For Mg3Zn2O5 (R-3m), the aim is a transverse strain of 0.72 %, within 0.07 %. The question is what strain along [0001] under uniaxial stress gets there, and PBEsol calculations in the unnamed code answer it. The search is confined to -3, -1.5, +1.5 and +3 %, as these are the only settings at which runs can be made.

At +3 %, the starting point, the result is -0.60 %. It is well established that a crystal that is stretched in one direction usually shrinks across it. Given that the current value is too low, +1.5 % is the natural next choice, and it yields -0.31 %. Drawing a straight line through the last two results points to roughly -3.8 %. The closest setting on offer, -3 %, yields 0.71 %. That meets the target within the tolerance, so no further runs are needed.